The question is which of 13 crystals that contain boron has a minimum direct gap of 2.240 eV, within 0.200 eV. Candidates were calculated one after another with PBE using Quantum ESPRESSO. Relaxation of the crystal structures had been carried out with r2SCAN before these calculations. The candidates are listed below together with their known mean atomic mass.

```
candidate  structure  mean atomic mass (u)
Al3In2BN6         Cm                    34
In2BN3        P6_3mc                    47
Al2BN3          P3m1                    18
GaB2PN2         P3m1                    25
AlB2PN2         P3m1                    18
In5BN6            R3                    56
MgB2C2          Pnnm                    14
Y2Al3BN6          Cm                    29
InB5N6            Cm                    21
Al5BN6            R3                    19
Al2BAs3         P3m1                    48
Sc2BN3        P6_3mc                    24
B4PN3             Cm                    15
```

The selection was guided by earlier results for crystals that contain boron, in which a higher mean atomic mass is mostly accompanied by a smaller minimum direct gap. The first candidate is Al3In2BN6, whose minimum direct gap was calculated as 1.619 eV. As the value fell short of the target, Y2Al3BN6, whose mean atomic mass is lower at 29 u, was calculated next and gave 2.364 eV. This crystal is thus the one that was looked for, and no further candidates were calculated.